To find which of 10 crystals that contain neodymium reaches a volume per atom of 31.00 Å³ within 0.50 Å³, the candidates are calculated in turn with PBE in VASP.

The mean atomic mass of each candidate is already known and is listed below.

```
candidate      structure  mean atomic mass (u)
NdCrCo3C          P6/mmm                    64
NdCr4P4         P4_2/nmc                    53
NaNdS2              R-3m                    58
Nd3Ni3Bi4          I-43d                   144
Nd3GaFeSe7          P6_3                    93
NdGaCo4           P6/mmm                    75
Nd3Tl         Cu3Au type                   159
Nd2FeCo17Si8        Fmmm                    56
Nd3Ga2Fe2           Pnma                    98
NdFe4B4           P4_2/n                    46
```

For crystals that contain neodymium, earlier results indicate that the volume per atom is mostly larger where the mean atomic mass is higher. The search uses this to decide which candidate to try. For the first candidate, Nd2FeCo17Si8, the calculation gives 12.24 Å³. The result is below the target. The search therefore moves to a crystal with a higher mean atomic mass, Nd3Tl (159 u), which gives 31.04 Å³. That meets the target of 31.00 Å³ within the tolerance, and the search stops after two runs.